### Screening crystals that contain nitrogen for a chosen band gap

We have 10 crystals that contain nitrogen, and we want the one whose band gap comes to 3.79 eV, give or take 0.20 eV. Each candidate gets its own SCAN calculation in GPAW. Before any of this, the structures had already been relaxed with PBEsol.

To guide the choice we have the mean atomic mass for all candidates, as listed here.

```
candidate  structure  mean atomic mass (u)
ScAlN2          P3m1                    25
ScInN2            Pm                    47
NbN        rock salt                    53
GaBN2           P3m1                    27
ZnGeN2           R3m                    42
YInN2           P3m1                    58
AlBN2           P3m1                    16
InBN2           P3m1                    38
RuMoN2        P4/mmm                    56
AlGaPN          P3m1                    35
```

Among crystals that contain nitrogen, earlier results show that a higher mean atomic mass mostly comes with a smaller band gap. This guides which candidate we try next.

First up is InBN2, with a band gap of 1.05 eV. As the result falls short of the target, AlBN2, with a lower mean atomic mass of 16 u, is calculated next and gives 4.80 eV. A straight line through the two latest results crosses the target at a mean atomic mass of about 22 u. So we pick ScAlN2, with 25 u, and get 3.67 eV. This result is close enough to 3.79 eV, which makes it the crystal we were after.